The question addressed is at which pressure the mean nearest-neighbour distance of Cs2PbF6 (Fm-3m) comes to 2.337 Å, within 0.001 Å. It is answered with r2SCAN calculations in VASP 6.6.1. Only the settings 0, 0.5, 1 and 2 GPa are available for runs.

The search is started at 0 GPa, where 2.345 Å is obtained. Because pressure usually brings the atoms closer together, and the value so far is too high, the search was moved to 1 GPa. A value of 2.329 Å was found. By linear estimate, the target should be reached at about 0.50 GPa. The next run is therefore made at 0.5 GPa, which gives 2.336 Å. The tolerance is met, and the search is concluded after three runs.

All runs described above are listed below in the order in which they were made.

| pressure (GPa) | mean nearest-neighbour distance (Å) |
|---|---|
| 0 | 2.345 |
| 1 | 2.329 |
| 0.5 | 2.336 |